Which of 11 crystals of three elements has a band gap of 6.18 eV, within 0.20 eV? The band gap is calculated with HSE06 in VASP, one candidate at a time. Before these calculations, each structure was relaxed with PBEsol.

Each candidate's mean atomic mass is known beforehand and listed below.

```json
[
  {"candidate": "TiAlNi6", "structure": "Pmm2", "mean atomic mass (u)": 53},
  {"candidate": "Ca3SbN", "structure": "Pm-3m", "mean atomic mass (u)": 51},
  {"candidate": "LiInCl2", "structure": "P4/mmm", "mean atomic mass (u)": 48},
  {"candidate": "SiGeO4", "structure": "P2", "mean atomic mass (u)": 27},
  {"candidate": "Zn3SeS2", "structure": "P6_3mc", "mean atomic mass (u)": 57},
  {"candidate": "Ti3SiSe8", "structure": "C2/m", "mean atomic mass (u)": 67},
  {"candidate": "YNbO4", "structure": "P2/c", "mean atomic mass (u)": 41},
  {"candidate": "Ti4TaN5", "structure": "Immm", "mean atomic mass (u)": 44},
  {"candidate": "ZnGeO3", "structure": "C2/m", "mean atomic mass (u)": 37},
  {"candidate": "ZnBeS2", "structure": "R3m", "mean atomic mass (u)": 35},
  {"candidate": "SnSbCl", "structure": "P3m1", "mean atomic mass (u)": 92}
]
```

For crystals of three elements, earlier results link a higher mean atomic mass mostly to a smaller band gap. The search uses this to choose candidates.

Ca3SbN comes first and gives 1.11 eV. Too low, hence a lower mean atomic mass. SiGeO4, at 27 u, gives 6.08 eV. The value falls inside the tolerance, so the search stops with this crystal.